**How the strain along [001] under uniaxial stress was adjusted to set the transverse strain of NaHO (P2_1/m)**

In this example we wanted to know at which strain along [001] under uniaxial stress the transverse strain of NaHO (P2_1/m) reached 0.660 %, within 0.070 %. We answered this with PBEsol calculations in VASP. We restricted ourselves to -2.4, -1.2, +1.2 and +2.4 %, because no calculations could be carried out at any other setting.

Our first run was at +1.2 %. It gave -0.439 %. At this point the value was too low. We knew that a crystal that is stretched in one direction usually shrinks across it, so we chose -1.2 % as the next setting, on the side that this pointed to. It gave 0.213 %.

The last two runs defined a straight line, which met the target at about -2.8 %. We chose -2.4 % as the nearest setting, and it gave 0.672 %. That was close enough, and the search ended here.